The target is a maximum zone-centre phonon frequency without LO shift of 436.40 cm⁻¹, within 20.00 cm⁻¹. There are 15 crystals of space group P3m1 to choose from. Candidates are calculated one by one, using PET-OMAD-S in UPET 0.3.1. The table below shows the known mean atomic mass of each candidate.

| candidate | mean atomic mass (u) |
|---|---|
| TaWPC | 101.94 |
| InAuSb2 | 138.83 |
| Zn2Cd4TeS5 | 72.36 |
| AlIn2SbN2 | 67.73 |
| ZrHf2CN2 | 81.37 |
| InBiS2 | 96.98 |
| ZrNb3Mo2N6 | 53.82 |
| BeSnPbSe3 | 95.31 |
| Cu2AgRu | 84.01 |
| WSiC2 | 58.99 |
| AlGaSbN | 58.12 |
| GePb2C | 124.76 |
| NbW2CN2 | 83.44 |
| Ga2In4As3N3 | 72.13 |
| Zn3BeSeS3 | 47.54 |

For crystals of space group P3m1, earlier results link two properties. When the mean atomic mass is higher, the maximum zone-centre phonon frequency without LO shift is mostly lower. The search follows this trend. The search begins with InBiS2. The maximum zone-centre phonon frequency without LO shift is 307.89 cm⁻¹. That is too low. So the next crystal should have a lower mean atomic mass. The choice is ZrHf2CN2, with a mean atomic mass of 81.37 u. It gives 624.36 cm⁻¹. The last two results define a straight line. That line meets the target at a mean atomic mass near 90.64 u. So BeSnPbSe3 is next, at 95.31 u. It yields 445.85 cm⁻¹. This is the crystal we were looking for.